Calculations with PBE+D3(BJ) in the unnamed code were used to determine the pressure at which the minimum direct gap of ZrPbN2 (P3m1) reaches 0.771 eV, within 0.020 eV. No settings other than 0, 1.5, 3, 4.5 and 6 GPa were considered in the calculations.

First, a run at 0 GPa is performed, giving 0.992 eV. The extreme setting used first gave too high a value. Consequently, only the settings on one side were left to be tried, and the run with 3 GPa followed, yielding 0.767 eV. The deviation from the target is within the tolerance. The search was therefore closed. By interpolation between the runs, a value of exactly 0.771 eV corresponds to about 2.95 GPa.